The task is to find, among 10 films that contain silicon, a crystal whose minimum direct gap is 1.106 eV to within 0.090 eV. Each candidate is calculated separately using GPAW with PBE.

Earlier calculations already provide the mean nearest-neighbour distance of each candidate. I list these values here.

| candidate | crystal structure | film | mean nearest-neighbour distance (Å) |
|---|---|---|---|
| TiPtSi(110) | half-Heusler | 10.4 Å | 2.495 |
| ZrSiO4(001) | I4_1/a | 5.3 Å | 1.747 |
| ZnSiN2(010) | Pna2_1 | 12.6 Å | 1.802 |
| TiSi3C4(11-20) | P3m1 | 6.3 Å | 1.844 |
| Si2C(100) | Imm2 | 6.5 Å | 1.922 |
| TiSiC2(11-20) | R3m | 8.0 Å | 1.898 |
| Si2GeC(11-20) | P3m1 | 7.1 Å | 2.004 |
| HfSiTe4(110) | Cmc2_1 | 3.8 Å | 2.634 |
| Si3Ge5C2(010) | Cm | 7.3 Å | 2.118 |
| Si2Sn3O10(001) | – | 8 Å, Si at the surface | 1.832 |

Among films that contain silicon, earlier results show that a larger mean nearest-neighbour distance mostly goes with a smaller minimum direct gap. I let this guide which candidate to try.

First I calculated Si2C(100), and the minimum direct gap is 0.541 eV. The value is below the target. I therefore chose ZrSiO4(001), with its smaller mean nearest-neighbour distance of 1.747 Å, and got 4.060 eV. A straight line through the last two results puts the target at a mean nearest-neighbour distance of about 1.894 Å. Of the remaining candidates, TiSiC2(11-20) comes nearest (1.898 Å), and it gives 0.819 eV. From a linear estimate over the last two runs, the mean nearest-neighbour distance should be about 1.885 Å. The closest remaining candidate is TiSi3C4(11-20) at 1.844 Å, which gives 1.096 eV. With this result, I have found the crystal I was looking for, after four runs.